### Searching crystals of space group Cc that contain selenium for a given effective electron mass

Question: which of 10 crystals of space group Cc that contain selenium has an effective electron mass of 0.282 mₑ, within 0.020 mₑ? We calculate the effective electron mass with r2SCAN in VASP, one candidate at a time.

Here is the band gap of each candidate, known from earlier calculations:

```
candidate   band gap (eV)
AlGaTeSeS           2.268
LiPSe2              1.124
Sb2TeSeS            1.205
ZnCd3HgSe5          0.744
AlAgSeS             2.113
SnSeS               1.941
Na3BSe2S            2.631
Ga2Te2Se            1.593
InCdAgSe3           0.325
AlAuSeS             1.881
```

Earlier results on crystals of space group Cc that contain selenium link the two properties. Where the band gap is larger, the effective electron mass is mostly larger as well, and this guides which candidate to try.

The first crystal calculated is SnSeS. Result: 0.323 mₑ.

Since that is too high, we pick a crystal with a smaller band gap, namely Ga2Te2Se at 1.593 eV. It gives 0.295 mₑ.

This crystal meets the condition, and the search ends here.